Calculations with PBEsol+D3(BJ) in the unnamed plane-wave code are used to find which of 12 crystals with the rock-salt structure has a volume per atom of 15.90 Å³. Candidates are taken one by one, and a deviation of up to 0.90 Å³ is accepted. The candidates and their known mean atomic masses are as follows.

| candidate | mean atomic mass (u) |
|---|---|
| CsBr | 106.41 |
| LiF | 12.97 |
| PbTe | 167.40 |
| SnSb | 120.23 |
| HgS | 116.33 |
| LaSb | 130.34 |
| SnSe | 98.84 |
| GaN | 41.87 |
| ZrN | 52.62 |
| AgBr | 93.89 |
| LiCl | 21.20 |
| YSb | 105.33 |

In crystals with the rock-salt structure, as earlier results show, the volume per atom mostly rises with the mean atomic mass: a higher mean atomic mass goes with a larger volume per atom. This guides the search. CsBr is calculated first. The result is 44.08 Å³. The value lies above the target, so the next candidate needs a lower mean atomic mass. LiCl, with 21.20 u, gives 15.37 Å³. That matches the target of 15.90 Å³, so this is the crystal sought. The search stops here.